Controlling the minimum direct gap of HfGeO4 (I4_1/a) with the biaxial strain in the (001) plane

The question is at which biaxial strain in the (001) plane the minimum direct gap of HfGeO4 (I4_1/a) reaches 7.515 eV, within 0.040 eV. I answered it with DD-RSH-CAM+SOC calculations in the unnamed plane-wave code. All geometries come from an earlier relaxation with r2SCAN. Only -1.2, 0, +1.2 and +2.4 % are available as settings for the runs.

At 0 %, the first calculation gives 7.778 eV.

The result lies above the target, so a second point is needed to find the direction. At -1.2 % the value is 7.961 eV.

Linearly, the last two runs point to about +1.7 %. The nearest setting is +1.2 %, and the calculation there gives 7.541 eV.

The value is acceptably close to 7.515 eV, so no further runs are needed.